A search over biaxial strain in the (10-10) plane for a target volume per atom of Ga5SbAs4 (R3m)

The question here is which biaxial strain in the (10-10) plane gives Ga5SbAs4 (R3m) a volume per atom of 24.99 Å³, within 0.05 Å³. We calculate the volume per atom with PBE, using VASP 6.6.1. Only the settings -3, -2, -1 and 0 % are open to us for calculations.

The first run, at -1 %, gives 24.64 Å³. The current value is too low, and stretching a crystal usually gives it more volume. The next setting is therefore 0 %. It returns 24.98 Å³. This meets the target of 24.99 Å³ within the tolerance, and the search finishes after two runs.